The task: find one of 9 crystals that contain sulfur whose effective electron mass is 1.68 mₑ, within 0.03 mₑ. We calculate candidates one by one with rVV10 in Quantum ESPRESSO 7.5. Earlier calculations give the band gap of each candidate. The table lists them.

```
candidate    structure  band gap (eV)
Sc2Ge2Se3S2      P-3m1          0.872
Al4TeSeS2         P3m1          0.702
WS2           P6_3/mmc          0.922
GeBi2Sb2S7        P3m1          0.489
Hg3Sb2S2Cl8       C2/m          2.614
ZrHf3S8          P-3m1          0.873
Pb4TeSeS2           Pm          0.345
CS2             rutile          2.545
HgPbS2            P3m1          0.506
```

Among crystals that contain sulfur, a larger band gap mostly goes with a larger effective electron mass, as earlier results show. This guides our next pick.

We start with Al4TeSeS2. The result is 0.64 mₑ. We need a higher value, so we move to a larger band gap. CS2 has 2.545 eV and gives 1.02 mₑ. The value falls short. We choose Hg3Sb2S2Cl8, whose band gap of 2.614 eV is larger. The calculation yields 1.67 mₑ. This crystal fits the target of 1.68 mₑ. We end the search here.